LDA calculations in SIESTA are used to find, among 14 crystals that contain phosphorus, one with a minimum direct gap of 1.174 eV. A result within 0.090 eV counts as a match. Candidates are calculated one by one. Known values of mean atomic mass for the candidates:

```json
[
  {"candidate": "MgZnPI", "structure": "P3m1", "mean atomic mass (u)": 61.9},
  {"candidate": "Ga4In4As3P5", "structure": "P1", "mean atomic mass (u)": 69.9},
  {"candidate": "LiCdPS4", "structure": "I-4", "mean atomic mass (u)": 39.8},
  {"candidate": "ZrCoP", "structure": "half-Heusler", "mean atomic mass (u)": 60.4},
  {"candidate": "Ba3P2O8", "structure": "R-3m", "mean atomic mass (u)": 46.3},
  {"candidate": "InCdPS", "structure": "R3m", "mean atomic mass (u)": 72.6},
  {"candidate": "Al2AsP", "structure": "R3m", "mean atomic mass (u)": 40.0},
  {"candidate": "AlBSbP", "structure": "P3m1", "mean atomic mass (u)": 47.6},
  {"candidate": "Ga2SbP", "structure": "I-42d", "mean atomic mass (u)": 73.0},
  {"candidate": "Ga7As5P2", "structure": "R3m", "mean atomic mass (u)": 66.0},
  {"candidate": "Ga2InP3", "structure": "P3m1", "mean atomic mass (u)": 57.9},
  {"candidate": "Al2Ga2InP5", "structure": "Imm2", "mean atomic mass (u)": 46.3},
  {"candidate": "Al3In3As5P", "structure": "P3m1", "mean atomic mass (u)": 69.2},
  {"candidate": "ZnSiAsP", "structure": "I2_12_12_1", "mean atomic mass (u)": 49.8}
]
```

The choice is guided by earlier results for crystals that contain phosphorus. In these, a higher mean atomic mass mostly comes with a smaller minimum direct gap.

Starting with Al2AsP gives 2.165 eV.

Too high. ZnSiAsP is chosen next for its higher mean atomic mass of 49.8 u. The result is 1.143 eV.

This crystal is the match. The search took two runs.